Selecting from crystals of space group P6_422 by band gap

Among 8 crystals of space group P6_422, we look for a band gap of 0.59 eV, allowing a tolerance of 0.10 eV. The band gap is computed with r2SCAN in VASP, one candidate at a time. The geometries were taken from a preceding relaxation with PBE. As a guide, the known values of the mean atomic mass are listed below for each candidate.

```
candidate	mean atomic mass (u)
ZnTe	96.5
WSi2	80.0
HgTe	164.1
HfO2	70.2
CdTe	120.0
WPb2	199.4
GeO2	34.9
CrSi2	36.1
```

Earlier results for crystals of space group P6_422 show that those with a higher mean atomic mass mostly have a smaller band gap. This tendency guides the choice among the candidates. A first calculation for GeO2 yields 3.62 eV. The result lies above the target. Moving to a higher mean atomic mass, we calculate CdTe (mean atomic mass 120.0 u) and find 0.51 eV. This crystal is therefore the one that was sought, and the search ends after two runs.